**Which of the crystals of space group C222 that contain oxygen has the wanted lattice parameter b**

Question: which of the 12 crystals of space group C222 that contain oxygen reaches a lattice parameter b of 8.155 Å, within 0.060 Å? It is answered by calculating one candidate at a time with SevenNet-l3i5 in SevenNet 0.13.0. Already available for every candidate is its mean atomic mass:

| candidate | mean atomic mass (u) |
|---|---|
| Ti2GeO6 | 29.37 |
| Zr2GeO6 | 39.01 |
| LaScTa2O8 | 56.15 |
| ZrHfRu2O8 | 49.99 |
| Y2TaNbO8 | 48.30 |
| ZrHf2NbO8 | 55.76 |
| Si2CO6 | 18.24 |
| Ti3WO8 | 37.95 |
| HfSn3O8 | 55.22 |
| Hf2GeO6 | 58.40 |
| ZrHfGe2O8 | 45.25 |
| Zr2TiO6 | 36.26 |

To choose the next candidate, use the trend seen earlier for crystals of space group C222 that contain oxygen: those with a higher mean atomic mass mostly have a larger lattice parameter b. Candidate one, Hf2GeO6, has a lattice parameter b of 10.149 Å. Too high. Next is Ti2GeO6, chosen for its lower mean atomic mass of 29.37 u, and it gives 9.789 Å. To bring the value down, Si2CO6 is taken next, since its mean atomic mass is lower (18.24 u). The result is 8.162 Å. Here the crystal meets the target of 8.155 Å, and no further candidates need checking.